Matching a desired mean nearest-neighbour distance across crystals that contain fluorine

Among 10 crystals that contain fluorine, we searched for one with a mean nearest-neighbour distance of 2.280 Å, within 0.030 Å, calculating one candidate at a time with SevenNet 0.13.0 at the SevenNet-0 level.

The table below gives the known mean atomic mass for all candidates.

```
candidate	mean atomic mass (u)
MgZnNF (P-6m2)	30.67
ZnCuF4 (I4/mcm)	34.15
ScH2F (P4/mmm)	16.49
BeF2 (fluorite)	15.67
HfPb3F10 (Pmmm)	70.72
BaPbCl2F2 (R-3m)	75.57
Nb2Ag2N3F3 (C2)	50.06
BaZnPF (P4/nmm)	63.17
CaIF (P6_3/mmc)	61.99
Rb4AsF (R-3m)	72.63
```

The choice among the candidates is guided by earlier results for crystals that contain fluorine, in which a higher mean atomic mass mostly came with a larger mean nearest-neighbour distance.

The search starts with MgZnNF, which yields a mean nearest-neighbour distance of 2.034 Å. With the result below the target, we turned to Nb2Ag2N3F3, whose mean atomic mass of 50.06 u is higher, and found 2.083 Å. Being too low, this led us to a candidate with a higher mean atomic mass, namely CaIF (61.99 u), for which the calculation gives 2.508 Å. The search therefore concludes without finding a suitable crystal. According to the guiding rule and the values obtained so far, the mean atomic mass of the wanted crystal should lie between 50.06 u and 61.99 u, but every untried candidate lies outside this window. The nearest value, 2.083 Å, was found for Nb2Ag2N3F3.